For Sc2GeTe2S2 (Imm2), we look for the strain along [010] under uniaxial stress at which the volume per atom equals 24.61 Å³ to within 0.02 Å³. Each run uses r2SCAN+rVV10 in the unnamed code. The setting can take the values -0.75, 0, +0.75 and +1.5 %, and runs at intermediate settings are not possible.

At +0.75 %, the first result is 24.91 Å³. So far the result is too high. It is known that stretching a crystal usually gives it more volume. This points to 0 % as the next setting, which yields 24.76 Å³. The straight line through the last two results meets the target at roughly −0.75 %. Running at the nearest setting, −0.75 %, gives 24.61 Å³. This is within the tolerance, so the search stops here.